The goal is a volume per atom of 16.83 Å³ for Nb3Si (Pm-3n), within 0.04 Å³. We vary the biaxial strain in the (111) plane and calculate with PET-OMat-S in UPET. Calculations are available only at -2.4, -1.2, 0, +1.2 and +2.4 %.

We start at -2.4 %. This gives 16.42 Å³.

Because stretching a crystal usually gives it more volume, a result that is too low points to 0 %. That setting gives 16.85 Å³.

The tolerance is met, and the search ends here.